Searching crystals of space group I4/mmm that contain aluminium for a target elastic constant C11

Target: an elastic constant C11 of 202.88 GPa, within 6.00 GPa, from a pool of 9 crystals of space group I4/mmm that contain aluminium. Each run covers one candidate, using PBEsol in Quantum ESPRESSO. From earlier calculations, the formation energy of every candidate is already known:

\begin{tabular}{lr}
\hline
candidate & formation energy (eV/atom) \\
\hline
TiAl3 & -0.42 \\
NbAl3 & -0.43 \\
Sr3Al2O6 & -3.00 \\
Al3Cu & -0.04 \\
Al3W2 & 0.09 \\
Sc2AlN3 & -1.77 \\
VAl3 & -0.29 \\
Al3Ag & 0.01 \\
Al2Ru & -0.66 \\
\hline
\end{tabular}

Guiding the search is a trend seen earlier in crystals of space group I4/mmm that contain aluminium, whose members with a higher formation energy mostly show a lower elastic constant C11.

For NbAl3, the first candidate, the result is 258.99 GPa. Above target, so we choose a higher formation energy. Al3W2 (0.09 eV/atom) gives 190.42 GPa. A straight line through the last two results puts the target at a formation energy of about 0.00 eV/atom. Of the candidates left, Al3Ag comes nearest with 0.01 eV/atom, and it gives 156.58 GPa. The result of Al3Ag moved away from the target, against the rule of thumb, so formation energy is not all that counts. The search continues. With the result too low, we turn to TiAl3, which has a lower formation energy (-0.42 eV/atom). Result: 202.84 GPa. Here the search ends, since this is the crystal that was looked for.